This entry records a search over share of Te replaced by Se for GeTe (R-3m). The target is a volume per atom of 28.6 Å³, within 0.2 Å³, and each run is an rVV10 calculation in the unnamed code. The available runs cover 0, 25, 50, 75 and 100 % and nothing in between.

I start at 50 % and get 27.8 Å³. The result lies below the target. I do not yet know which way to go, so I try 75 %, which gives 26.6 Å³. Drawing a straight line through the last two results puts the target at about 33 %. At 25 %, the nearest setting I can use, the result is 29.0 Å³. The search ends without a match. The target, 28.6 Å³, falls between the results for the neighbouring settings 25 % and 50 %, and neither of them is close enough. I list 25 % as the nearest, with 29.0 Å³. Interpolating linearly between the two, I would expect the target at about 33 %.

For reference, here are all the runs from this entry, in the order they were made.

```
share replaced (%)  volume per atom (Å³)
50                                  27.8
75                                  26.6
25                                  29.0
```